## Search of crystals of four elements by refractive index

Which of 11 crystals of four elements has a refractive index of 2.13, within 0.03? The refractive index is calculated for one candidate at a time, with PBEsol in VASP 6.6.1. We already have the band gap of each candidate from earlier calculations. They are listed below.

```
candidate           band gap (eV)
Sr2ZnWO6 (Fm-3m)              2.8
YAl2GaN4 (P-42m)              1.8
Th2SiGeO8 (I-4m2)             4.4
La2TaNbO8 (P2)                3.5
Sr2CdSe2F2 (P-4m2)            1.9
CaZr2PbO6 (Amm2)              3.2
CsKMgS2 (P-4m2)               2.0
VIn2PO8 (Amm2)                2.8
Y3BiSe2O4 (Amm2)              1.7
Sc2Al2GaN5 (R-3m)             0.6
MgScSe2I (I-4m2)              1.7
```

The rule for crystals of four elements is simple. A larger band gap mostly comes with a lower refractive index. So band gap guides the search.

The first candidate is CaZr2PbO6. Its refractive index comes out as 2.32.

This is too high, so we need a larger band gap. La2TaNbO8 has 3.5 eV. Its result is 2.21.

Above the target. The next candidate, Th2SiGeO8, has a larger band gap of 4.4 eV. It gives 1.97.

Result: no crystal found. The runs so far and the search rule place the band gap between 3.5 eV and 4.4 eV. No untried candidate lies in that range. The closest value came from La2TaNbO8, with 2.21.